# Setting the density of Si2N2O (Cmc2_1) by variation of biaxial strain in the (001) plane

Using LDA in the unnamed code, runs on Si2N2O (Cmc2_1) are made at several values of biaxial strain in the (001) plane until the density comes to 2.706 g/cm³, within 0.007 g/cm³. It should be recorded that runs were possible at 0, +1, +2 and +3 % and at no other settings.

The series began at 0 %, with a result of 2.834 g/cm³. Given that stretching a crystal usually lowers its density, a value that is too high indicates on which side the next setting should lie. Accordingly, +2 % was chosen and gave 2.743 g/cm³. A linear estimate from the last two results places the target near +2.8 %. The run at +3 %, the closest setting available, gave 2.702 g/cm³. The result agrees with the target of 2.706 g/cm³ within the tolerance, so no further runs are needed. The search took three runs.